Using vdW-DF2 in SIESTA 5.4.2, we will search for the thickness of a hydrogen-capped film with (001) faces at which the electron affinity of SiGe (Pmma) comes to 3.5 eV, allowing a deviation of 0.1 eV. As a preparation step, all crystal structures were relaxed with PBE. For this question, the allowed settings are 5.6, 11.2, 16.8 and 22.4 Å. A run at any other setting is not possible.

As a first run, we take 16.8 Å. This gives 4.1 eV. This value is above the target, and one point alone does not show the direction to move. A second run at 11.2 Å gives 3.8 eV. Right direction, not far enough. So the next setting is 5.6 Å, and the result is 3.5 eV. Since this lies within the tolerance, no further runs are needed.